### Finding the biaxial strain in the (0001) plane that gives RhMo (R-3m) the density I want

To find the biaxial strain in the (0001) plane at which RhMo (R-3m) has a density of 11.71 g/cm³ (within 0.02 g/cm³), I ran a series of PET-OMAD-S calculations with UPET. Only -1, 0, +1 and +2 % are available as settings for the runs.

Starting at 0 %, the calculation yields 11.54 g/cm³. Because stretching a crystal usually lowers its density, a result that is too low points toward -1 %. Running that setting gives 11.70 g/cm³. That is within the tolerance of the target, so the search stops here.